### Selecting from sheets that contain bismuth on the basis of ionisation energy

The aim is to identify, from 11 sheets that contain bismuth, a crystal whose ionisation energy equals 5.023 eV with a tolerance of 0.050 eV. Candidates are calculated one after another with PBE+D3(BJ) in GPAW 26.7.0. Previously computed values of the mean nearest-neighbour distance are collected for all candidates in the following table.

| candidate | form | mean nearest-neighbour distance (Å) |
|---|---|---|
| Bi5SbTe8Se | 2 layers | 3.0539 |
| BiSb3Te2Se4 | single layer | 2.8427 |
| BiSbTeSe2 | turned 180°, Se over Se | 2.8959 |
| Bi4Te3Se3 | single layer | 2.9551 |
| Bi2SbAsTe5Se | single layer | 2.9387 |
| BiClO | single layer | 2.5698 |
| Bi4Te5Se | single layer | 3.0274 |
| NbBiSe2S2 | single layer | 2.5228 |
| Bi2Sb4Te6Se3 | 2 layers | 2.9835 |
| Bi2Te2Se | 3 layers | 3.0509 |
| Bi4Se3S3 | single layer | 2.8044 |

Previous results for sheets that contain bismuth reveal an inverse correlation: those with a larger mean nearest-neighbour distance mostly exhibit a lower ionisation energy. This informs the order of evaluation.

Bi4Te3Se3 is calculated first and gives 5.562 eV. Since the result lies above the target, the next candidate should have a larger mean nearest-neighbour distance. The choice is Bi5SbTe8Se (3.0539 Å), giving 4.923 eV. The last two results, joined by a straight line, point to a mean nearest-neighbour distance of about 3.0384 Å. Among the candidates left, Bi4Te5Se is nearest, with 3.0274 Å, and gives 5.341 eV. As this exceeds the target, a crystal with a larger mean nearest-neighbour distance is chosen next: Bi2Te2Se, with 3.0509 Å, which gives 4.992 eV. This crystal therefore meets the criterion of 5.023 eV, and the search concludes after four runs.